Selecting from crystals of space group I-4 by band gap

The candidates are 8 crystals of space group I-4. The goal is a band gap of 2.214 eV, within 0.090 eV. Each candidate is calculated separately with PBEsol in Quantum ESPRESSO 7.5. The following table lists the volume per atom of each candidate. These values come from earlier calculations.

```
candidate,volume per atom (Å³)
HfSiSn2O8,10.5
Ga2CdS4,22.1
BaSrZrTiO6,13.2
GeSnS4,25.5
SrCaTaGaO6,11.8
GaInCu2Te4,28.2
MgHgPb2As4,29.4
LiLaW2Se8,26.3
```

Among crystals of space group I-4, a larger volume per atom mostly goes with a smaller band gap. The search uses this to choose the next candidate.

1. Candidate one is HfSiSn2O8. It yields 2.334 eV.
2. The target is lower than this result. The next choice is SrCaTaGaO6, whose volume per atom is larger, at 11.8 Å³. It gives 4.301 eV.
3. The result for SrCaTaGaO6 does not follow the rule of thumb. It lies further from the target. Other factors besides the volume per atom matter. Since the value is too high, the next crystal needs a larger volume per atom. Ga2CdS4 has a volume per atom of 22.1 Å³. Its calculated value is 2.158 eV.

This crystal is the one that was looked for. The search ends here.